For ScInO3 (R-3), the biaxial strain in the (0001) plane giving a band gap of 3.069 eV, with a tolerance of 0.007 eV, was searched for. The calculations were carried out at the PBEsol level using GPAW. Only the settings -1, -0.5, 0, +0.5 and +1 % can be used for the runs.

The first run, at 0 %, gave 3.006 eV. With the value below the target and only one run available, a second point was required. At -1 %, 3.068 eV was obtained. This lies within the tolerance, and the search is ended.